Goal: find among 11 crystals that contain oxygen one with an effective electron mass of 0.42 mₑ within 0.03 mₑ. Candidates are calculated one after another using LDA in Quantum ESPRESSO 7.5. The crystal structures were relaxed beforehand with rev-vdW-DF2. The minimum direct gap of each candidate is known from earlier calculations. The table below lists them.

```
candidate	structure	minimum direct gap (eV)
MgGeO2	P4mm	2.09
Y2Ge2O5	P-3m1	0.88
TaPb3PO8	R3m	2.83
GePbO2	P4/nmm	1.49
GeSnO2	Pmc2_1	1.62
Sc2Ge2O5	P-3m1	1.01
Pb3TeO6	P2_1/m	1.46
Pb3SeO6	P2_1/m	2.20
Sr2Pb2SO3	Fmm2	0.58
VPb3PO8	R3m	3.12
AlBCO	P3m1	1.65
```

The search relies on earlier results for crystals that contain oxygen. In these, the effective electron mass is mostly larger where the minimum direct gap is larger.

1. Starting candidate: Sc2Ge2O5, with 0.63 mₑ.
2. The value is too high, so the search moves to a smaller minimum direct gap. Sr2Pb2SO3 has 0.58 eV, and its result is 0.32 mₑ.
3. A straight line through the last two results puts the target at a minimum direct gap of about 0.72 eV. Y2Ge2O5 comes nearest among those left, at 0.88 eV. It gives 0.41 mₑ.

This is the crystal that was looked for. The search ends here.